The target is a minimum direct gap of 4.011 eV, within 0.200 eV. The candidates are 10 crystals that contain oxygen. Each is calculated in turn with r2SCAN+D3(BJ) in VASP 6.6.1. The geometry of each crystal was first relaxed with PBEsol.

We already know the mean atomic mass of every candidate. The table lists these values.

\begin{tabular}{lr}
\hline
candidate & mean atomic mass (u) \\
\hline
Sn3PbO8 (Cmmm) & 57.61 \\
SnSiO4 (Cmmm) & 35.13 \\
LaCuO2 (R-3m) & 58.61 \\
SiO2 (P3\_221) & 20.03 \\
Al2O3 (C2/c) & 20.39 \\
SnO2 (P2\_13) & 50.24 \\
ZnCd5O6 (P-3m1) & 60.29 \\
GeO2 (P6\_222) & 34.88 \\
CO2 (C2) & 14.67 \\
SnO2 (Fddd) & 50.24 \\
\hline
\end{tabular}

Earlier results for crystals that contain oxygen show a pattern. Those with a higher mean atomic mass mostly have a smaller minimum direct gap. This guides the choice.

The search begins with Sn3PbO8. It gives 0.721 eV. The value falls short of the target. We pick a lower mean atomic mass. SnSiO4 has 35.13 u and yields 2.897 eV. A linear estimate asks for a mean atomic mass of about 23.62 u. Of the remaining crystals, Al2O3 is nearest, with 20.39 u. This gives 5.352 eV. The result lies above the target. So we move to a higher mean atomic mass. GeO2, with 34.88 u, gives 3.937 eV. That is the crystal we wanted. The search took four runs.